Aim: find among 9 crystals of space group Imm2 one whose density of states near the Fermi level is 0.329 states/eV per atom, within 0.020 states/eV per atom. Candidates are run one by one with revTPSS in VASP. The geometries used here come from an earlier relaxation with PBEsol. For guidance, the known mean atomic mass of each candidate:

| candidate | mean atomic mass (u) |
|---|---|
| Nb2PbS | 106.27 |
| CoCu3 | 62.39 |
| FeCoPd | 73.73 |
| FeCoPt | 103.29 |
| PtRh3 | 125.95 |
| Hf2Ti2VN5 | 57.37 |
| ZrHfNb2W2 | 137.20 |
| BaSrRu2O6 | 52.31 |
| CoAg3 | 95.64 |

Previous results suggest that, for crystals of space group Imm2, the density of states near the Fermi level is mostly higher where the mean atomic mass is higher. Candidates are picked with this in mind.

Starting with ZrHfNb2W2: 0.902 states/eV per atom. Since that is too high, CoAg3 is run next for its lower mean atomic mass (95.64 u). It gives 0.622 states/eV per atom. That is too high, so a crystal with a lower mean atomic mass is next: FeCoPd, whose mean atomic mass is 73.73 u. It gives 1.018 states/eV per atom. The rule of thumb fails for FeCoPd, whose result is further off than before. So more than mean atomic mass is at work here. Carrying on. As the result is above the target, the next candidate should have a lower mean atomic mass. BaSrRu2O6, at 52.31 u, comes out at 0.322 states/eV per atom. This crystal is the one sought, and the search ends.